It is to be determined at which strain along [100] under uniaxial stress a minimum direct gap of 0.888 eV ± 0.010 eV is obtained for Zn2GeSnN4 (Pc). PBEsol calculations are run in GPAW for this. No settings other than -2, -1, 0, +1 and +2 % are accessible for the runs.

The first run is made at 0 %, and 0.788 eV is obtained.

The result is too low, and the direction cannot be told from a single run. At −1 %, 0.843 eV is then found.

About −1.8 % is obtained as a linear estimate from the last two runs. −2 % is the nearest setting available, and 0.893 eV is found there.

This result is accepted, as it falls within the tolerance of the target. The search required three runs.